### On locating a prescribed density among crystals that contain nitrogen

The aim is to identify, among 14 crystals that contain nitrogen, one with a density of 5.589 g/cm³ within 0.200 g/cm³. The candidates are calculated one after the other with LDA in VASP 6.6.1. The table below lists the known mean atomic mass of each candidate.

```
candidate         mean atomic mass (u)
WN (NiAs type)                      99
InSbAsN (P3m1)                      81
Al2BN3 (Cmc2_1)                     18
Ti3CN2 (P-3m1)                      31
Y5P2N3 (R-3m)                       55
B6As2PN3 (P31m)                     24
Y2ScGaN4 (Pm)                       44
HfSnN2 (Ima2)                       81
TiZnN2 (I-42d)                      35
TiCrRu2N2 (P4mm)                    55
K3N (P6_3/mmc)                      33
AlBAsN (P3m1)                       32
Al5BPN5 (P3m1)                      21
Y2ScGaN4 (R-3m)                     44
```

Among crystals that contain nitrogen, earlier results indicate that the density is mostly higher where the mean atomic mass is higher. The candidates are selected with this in mind.

1. The search begins with K3N, and its density is found to be 2.367 g/cm³.
2. To raise the result, a crystal with a higher mean atomic mass is required, and Y5P2N3, with 55 u, is selected. It gives 5.460 g/cm³.

This crystal meets the target of 5.589 g/cm³ within the tolerance and is thus the one that was sought. The search required two runs.